## Tuning the minimum direct gap of MgO (rock salt) by varying the thickness of a film with (110) faces

For MgO (rock salt), which thickness of a film with (110) faces gives a minimum direct gap of 2.096 eV, to within 0.006 eV? Calculations with PBE+D3(BJ), run in VASP 6.6.1, will tell us. Each crystal structure was first relaxed with PBE, and the calculations were then performed on the relaxed structures. The set of available settings is limited to 4.5, 10.5, 16.5 and 22.5 Å.

Starting at 10.5 Å, we obtain 2.015 eV. This is too low. With only one run it is not clear which way to go, so a second run is made at 22.5 Å. It gives 2.115 eV. The target lies between the results at 10.5 Å and 22.5 Å, so the next run is at 16.5 Å, between the two. It gives 2.099 eV. As this falls within the tolerance, we stop the search, having made three runs in total.